The aim is to find the biaxial strain in the (0001) plane for which MgZnO2 (R3m) has a mean nearest-neighbour distance of 1.9805 Å, to within 0.0020 Å. Calculations with rigid-ion Morse, carried out in LAMMPS 22 Jul 2025, serve this purpose. Only the settings -2.4, -1.2, 0, +1.2 and +2.4 % are accessible to calculation.

The starting point is -2.4 %, which gives 1.9534 Å. It is known that stretching a crystal usually moves its atoms apart. As the value at this stage is too low, the search proceeds to 0 %, which gives 1.9681 Å. The last two runs, joined by a straight line, indicate the target at roughly +2.0 %. The closest setting that can be used is +2.4 %, where the result is 1.9834 Å. The results at 0 % and +2.4 % fall on either side of the target, so the search continues at +1.2 %, which lies between them. The value obtained is 1.9757 Å. The settings +1.2 % and +2.4 % are adjacent among those available, and the target of 1.9805 Å lies between their results, yet neither result falls within the tolerance. The closer of the two is +2.4 %, with 1.9834 Å. Linear interpolation between the two results places the target at about +1.9 %.